The aim of this search is to find which of 12 crystals that contain zirconium has a density of 5.763 g/cm³, within 0.200 g/cm³. The density is calculated with LDA in VASP for one candidate at a time.

Each candidate's mean atomic mass is known from the outset and is listed below.

```
candidate         mean atomic mass (u)
ZrBrN (Pmmn)                     61.71
ZrNi (Cmcm)                      74.96
ZrRu (CsCl type)                 96.15
ZrS (rock salt)                  61.64
ZrIn (R-3m)                     103.02
ZrO3 (ReO3 type)                 34.81
ZrSn2 (Fddd)                    109.55
ZrN (rock salt)                  52.62
ZrSiS (P4/nmm)                   50.46
ZrTi (rock salt)                 69.55
ZrCl4 (P2/c)                     46.60
ZrS2 (CdI2 type)                 51.78
```

Earlier results for crystals that contain zirconium indicate that a higher mean atomic mass mostly goes together with a higher density. The choice of candidates was based on this. The search begins with ZrCl4, for which the calculation gives 3.071 g/cm³. With the result too low, ZrTi is chosen next for its higher mean atomic mass of 69.55 u. It gives 5.844 g/cm³. Since this lies within the tolerance, the crystal in question is the one sought, and the search stops after two runs.